Setting the density of states near the Fermi level of NiPtTe2 (P-3m1) by adjustment of thickness of a film with (10-10) faces

This memo describes a search for the thickness of a film with (10-10) faces at which NiPtTe2 (P-3m1) has a density of states near the Fermi level of 0.61 states/eV per atom, with a tolerance of 0.01 states/eV per atom. The calculations use optB88-vdW in SIESTA. Structural relaxation was carried out in advance with PBE, not with the method used for the values reported here. Only the following settings can be evaluated: 3.6, 7.2, 10.8 and 14.5 Å.

The first run, at 14.5 Å, gives 0.67 states/eV per atom.

The first run used the setting at one end of the available range, and its result was too high. Only settings on one side therefore remain, and the next run uses 7.2 Å. It gives 0.61 states/eV per atom. This is within the tolerance of the target, and the search ends.